A crystal with a maximum zone-centre phonon frequency without LO shift of 621 cm⁻¹, within 20 cm⁻¹, was searched for among 10 crystals that contain indium. To this end, the maximum zone-centre phonon frequency without LO shift was computed with SevenNet, using SevenNet-l3i5, for one candidate at a time.

The bulk modulus of each candidate, as known from earlier calculations, is listed in the following table.

| candidate | structure | bulk modulus (GPa) |
|---|---|---|
| Sc2GaInO6 | P-3m1 | 153.1 |
| ScGaIn2O6 | P-6m2 | 152.0 |
| Al2GaInO6 | P-3m1 | 190.8 |
| ScAlGaInSe6 | R3 | 60.3 |
| InAgO | P4/mmm | 48.9 |
| Y2ScInN4 | R-3m | 174.4 |
| YSc4InN6 | C2 | 179.8 |
| AlGa4InSb6 | P3m1 | 33.2 |
| Ga5InAs6 | P31m | 54.1 |
| In3AuAs3P | Amm2 | 49.7 |

Among crystals that contain indium, a higher bulk modulus has been found in earlier results to go mostly with a higher maximum zone-centre phonon frequency without LO shift, and the selection was guided accordingly.

A value of 228 cm⁻¹ was obtained for the first candidate, Ga5InAs6.

The value being below the target, the next candidate was YSc4InN6, which has a higher bulk modulus (179.8 GPa). It gave 602 cm⁻¹.

With this value, the crystal sought was found, and no further candidates were examined.